Sb6Te4Se3S2 (Cm): finding the biaxial strain in the (001) plane that gives the wanted volume per atom

The question is at what biaxial strain in the (001) plane the volume per atom of Sb6Te4Se3S2 (Cm) reaches 27.451 Å³, to within 0.080 Å³. It is answered by calculations with PBE+D3(BJ) in VASP 6.6.1. Worth bearing in mind that runs are limited to -2, -1, 0, +1 and +2 %.

We begin at −2 %, which gives 27.085 Å³. Because stretching a crystal usually gives it more volume, and the current value is too low, −1 % is the setting to try next. It gives 27.484 Å³.

This meets the target of 27.451 Å³ to within the tolerance, and the search ends. For the record, interpolation gives about −1.08 % as the setting for exactly 27.451 Å³.